## Searching crystals of space group P2_1/m for a chosen minimum direct gap

The search ran over 11 crystals of space group P2_1/m, looking for a minimum direct gap of 1.36 eV within 0.20 eV. Candidates were calculated one after another with rVV10 in the unnamed code. Earlier calculations had already given us the volume per atom of all the candidates. They are listed here.

| candidate | volume per atom (Å³) |
|---|---|
| GeH9C3Cl | 10.852 |
| ZnGeO2 | 13.475 |
| SnH9C3Br | 11.992 |
| ZrS3 | 21.405 |
| ThTe3 | 36.508 |
| CrMoO6 | 12.489 |
| ZnSnO2 | 16.061 |
| WMoTeS3 | 20.738 |
| SiH9C3Cl | 10.650 |
| PbSeO3 | 16.321 |
| MoO3 | 12.916 |

Earlier results for crystals of space group P2_1/m showed that those with a larger volume per atom mostly had a smaller minimum direct gap. We used that to guide the choice. Our first calculation was for SnH9C3Br and gave a minimum direct gap of 4.01 eV. That was too high, so the next crystal had a larger volume per atom. It was ZrS3, with 21.405 Å³, and it gave 1.26 eV. This was the crystal we wanted, so we stopped there.